### What pressure gives YScAlN3 (Imm2) the lattice parameter c we want?

At which pressure does the lattice parameter c of YScAlN3 (Imm2) reach 9.39 Å, give or take 0.01 Å? Calculations with PBEsol in Quantum ESPRESSO 7.5 can answer that. Only 0, 4, 8 and 12 GPa are available as settings for the runs.

The search opens at 0 GPa, with a result of 9.44 Å.
With the current value too high, we can use a simple physical fact. Pressure usually shortens the lattice parameters. Following this, the search moves to 4 GPa and obtains 9.38 Å.
This is close enough to the target of 9.39 Å, and the search stops.
An interpolation between the runs suggests that exactly 9.39 Å would come at about 3.33 GPa.